One candidate at a time, PBEsol calculations in ABINIT are used to find which of 9 crystals that contain phosphorus reaches an effective electron mass of 0.33 mₑ, to within 0.02 mₑ. Earlier calculations give the band gap of all candidates. They are collected in the following table.

| candidate | structure | band gap (eV) |
|---|---|---|
| AlGa2InP4 | Pm | 1.14 |
| AlGa2As2P | Cm | 1.24 |
| AlP | zinc blende | 1.45 |
| Ca3PH3 | Pm-3m | 2.24 |
| YPO4 | I4_1/amd | 5.98 |
| Ga5InP6 | P3m1 | 0.85 |
| AlGa2P3 | P6_3mc | 1.31 |
| Li2SbPO6 | R-3 | 2.30 |
| Ga3AsP2 | P3m1 | 1.17 |

Among crystals that contain phosphorus, earlier results indicate that a larger band gap mostly goes with a larger effective electron mass. The choice of candidates was guided by this.

The first candidate is Ga3AsP2. Its effective electron mass comes out as 0.08 mₑ. To raise the value, Ca3PH3 is calculated (band gap 2.24 eV, larger): 0.66 mₑ. The target corresponds, by a straight line through the two latest results, to a band gap of about 1.63 eV. AlP is closest at 1.45 eV. It gives 0.32 mₑ. This crystal is the one sought, and the search ends here.